The aim is to find, among 8 crystals of space group P3_221, a crystal whose maximum zone-centre phonon frequency without LO shift is 910 cm⁻¹ to within 40 cm⁻¹. Candidates were calculated one after another using PET-OMat-S in UPET 0.3.1. For each candidate, the mean nearest-neighbour distance has already been calculated. These values are collected below.

```
candidate  mean nearest-neighbour distance (Å)
HgSe                                     2.534
SiO2                                     1.626
CO2                                      1.405
HfO2                                     1.950
GeO2                                     1.766
HgTe                                     2.737
TiO2                                     1.823
Te                                       2.885
```

In earlier results for crystals of space group P3_221, crystals with a larger mean nearest-neighbour distance have mostly shown a lower maximum zone-centre phonon frequency without LO shift. This observation is used to choose among the candidates.

1. The first candidate is Te, whose maximum zone-centre phonon frequency without LO shift comes out as 134 cm⁻¹.
2. To raise the result, a candidate with a smaller mean nearest-neighbour distance is needed. TiO2, at 1.823 Å, gives 965 cm⁻¹.
3. Linear estimate from the last two points: target at a mean nearest-neighbour distance of about 1.893 Å. Closest remaining candidate: HfO2, at 1.950 Å. Result: 939 cm⁻¹.

The result falls within the tolerance, so this crystal is the one that was looked for, and the search ends after three runs.